Search among crystals of space group P3m1 for a target elastic constant C11

Runs with SevenNet-0 in SevenNet 0.13.0 are used to find a crystal with an elastic constant C11 of 65.5 GPa, within 5.0 GPa. There are 9 crystals of space group P3m1 to choose from, and they are calculated one at a time.

The following table gives the mean nearest-neighbour distance of each candidate. The values come from earlier calculations.

```
candidate    mean nearest-neighbour distance (Å)
Al2In2Sb2PN                               2.3322
YAlIn2N4                                  2.0964
Hg2BiI                                    2.9467
MgMnO2                                    2.0320
InNi2AgBi                                 2.6467
TaWMoP3                                   2.4738
ZnHgSe2                                   2.5476
Al4SbPN2                                  2.1453
In2CuAg                                   2.7833
```

Among crystals of space group P3m1, a larger mean nearest-neighbour distance mostly goes with a lower elastic constant C11. The search uses this to pick candidates. Candidate 1 is In2CuAg, with an elastic constant C11 of 52.5 GPa. The value is below the target. The next candidate should have a smaller mean nearest-neighbour distance. ZnHgSe2 has 2.5476 Å, and it gives 65.3 GPa. The tolerance is met. The search ends after two runs.